## Finding the volume per atom that gives Cu (bcc) a chosen pressure

Which volume per atom gives Cu (bcc) a pressure of -10.0 GPa, within 2.0 GPa? Runs with RPBE in the unnamed plane-wave code settle it. Calculations can be done at 10.951, 11.448, 11.947, 12.445 and 13.938 Å³ and at no other setting.

First run: 10.951 Å³, result 21.6 GPa. So far the result is too high. Because a smaller volume means a higher pressure, the search moves to 11.947 Å³, which gives 5.5 GPa. By a straight line through the last two points, the target lies at about 12.91 Å³. 12.445 Å³ is the nearest setting and gives 0.0 GPa. A linear estimate from the last two runs puts the target near 13.35 Å³. The closest setting, 13.938 Å³, gives -10.3 GPa. Close enough to the target. Search finished after four runs.